## Volume per atom of BeCdSeS (P3m1) as a function of biaxial strain in the (0001) plane

For BeCdSeS (P3m1), the volume per atom depends on the biaxial strain in the (0001) plane. This search finds the biaxial strain in the (0001) plane that gives a volume per atom of 20.43 Å³, within 0.05 Å³. The calculations are done with PBEsol in VASP 6.6.1. The available settings are limited to -2.25, -1.5, -0.75 and 0 %.

A first calculation is made at -0.75 %. It returns 20.32 Å³.

The current value is too low. It is known that stretching a crystal usually gives it more volume. The search therefore moves to 0 %, which gives 20.55 Å³. The search ends without a match. The settings -0.75 % and 0 % are adjacent, and their results bracket the target of 20.43 Å³. Neither is close enough. The nearest result is 20.32 Å³, from -0.75 %. Interpolating linearly between them gives about -0.39 %.